**Search among crystals of space group Cm for a crystal with the wanted band gap**

This search looks for a crystal with a band gap of 0.7 eV, within 0.1 eV, among 10 crystals of space group Cm. Each candidate in turn gets an LDA calculation in GPAW 26.7.0. A relaxation with rev-vdW-DF2 precedes these calculations and supplies the crystal structures.

The mean atomic mass of each candidate is already known and appears in the table below.

```json
[
  {"candidate": "GaSbTeSe2", "mean atomic mass (u)": 95},
  {"candidate": "GaAsTeSe2", "mean atomic mass (u)": 86},
  {"candidate": "Ge3Pb5O8", "mean atomic mass (u)": 86},
  {"candidate": "GaBiTeSe2", "mean atomic mass (u)": 113},
  {"candidate": "GeSn3Se4", "mean atomic mass (u)": 93},
  {"candidate": "GeSb2Te3Se", "mean atomic mass (u)": 111},
  {"candidate": "B5SbN6", "mean atomic mass (u)": 22},
  {"candidate": "Sn8Se3S5", "mean atomic mass (u)": 84},
  {"candidate": "ZnSn3O4", "mean atomic mass (u)": 61},
  {"candidate": "GaInS2", "mean atomic mass (u)": 62}
]
```

For crystals of space group Cm, earlier results indicate that the mean atomic mass and the band gap mostly move in opposite directions. The search therefore picks candidates by their mean atomic mass. We start with GeSn3Se4, which gives 0.0 eV. The result lies below the target. We move to a lower mean atomic mass and take GaInS2 (62 u), which yields 1.2 eV. The last two results suggest, by a linear estimate, a mean atomic mass of about 75 u, so the next candidate is Sn8Se3S5 (84 u). Its result is 0.7 eV. With this result, the crystal matches the target, and the search finishes.